The search covers 8 crystals of space group I-4, with the goal of a band gap of 1.02 eV within 0.06 eV. One candidate at a time is calculated with AM05, run in VASP. Structural relaxation was carried out in advance with r2SCAN, and the values were calculated for those structures.

The mean atomic mass is already known for each candidate and is listed in the following table.

```
candidate  mean atomic mass (u)
Ga2HgSe4                   93.7
LaYV2O8                    38.1
Al2HgS4                    54.7
Sc2TaVO8                   37.5
In2HgS4                    79.8
Si4Ge5Sn                   59.4
Ga2HgS4                    66.9
BaCaW2S8                   66.8
```

Among crystals of space group I-4, a higher mean atomic mass has mostly gone together with a smaller band gap in earlier results, and the search uses this as a guide. The search starts with In2HgS4. Its calculated band gap is 1.18 eV. The result lies above the target, so the next choice is Ga2HgSe4, with a higher mean atomic mass of 93.7 u. This gives 0.98 eV. The result falls within the tolerance, so this crystal is the one sought, found after two runs.